**Finding the biaxial strain in the (100) plane that gives WMo2TeO12 (P4) a target volume per atom**

We look for the biaxial strain in the (100) plane that brings the volume per atom of WMo2TeO12 (P4) to 13.05 Å³, with a tolerance of 0.02 Å³. Each run uses PBEsol in the unnamed plane-wave code. You can run the calculation only at -2.25, -1.5, -0.75 and 0 %.

At 0 %, the first calculation yields 13.21 Å³. So far the result is too high. We know that stretching a crystal usually gives it more volume. This tells us which side to search, and the next run uses -0.75 %, which gives 13.05 Å³. That meets the target within the tolerance. The search ends here, after two runs.